# Search among crystals with the spinel structure for a target lattice parameter a

Among 9 crystals with the spinel structure, one with a lattice parameter a of 8.877 Å, within 0.070 Å, was sought. Candidates were calculated one after another with PBE in the unnamed code. The candidates and their known mean atomic masses are listed below.

| candidate | mean atomic mass (u) |
|---|---|
| CaMn2Se4 | 66.55 |
| Mg2TiO4 | 22.92 |
| LiTi2S4 | 32.99 |
| Sc2ZnO4 | 31.33 |
| Cr2GeO4 | 34.37 |
| AlPt2O4 | 68.73 |
| CdRh2O4 | 54.60 |
| Cd2SnO4 | 58.22 |
| AlNi2O4 | 29.77 |

For crystals with the spinel structure, earlier results indicated that the lattice parameter a was mostly larger when the mean atomic mass was higher. Candidates were picked on that basis. First, AlNi2O4 was calculated. Its lattice parameter a came out as 8.167 Å. Too low. A higher mean atomic mass was sought, and Cr2GeO4, at 34.37 u, gave 8.682 Å. The result lay below the target. The next candidate, CdRh2O4, had a higher mean atomic mass (54.60 u) and gave 8.880 Å. This was the crystal sought, and the search for 8.877 Å ended after three runs.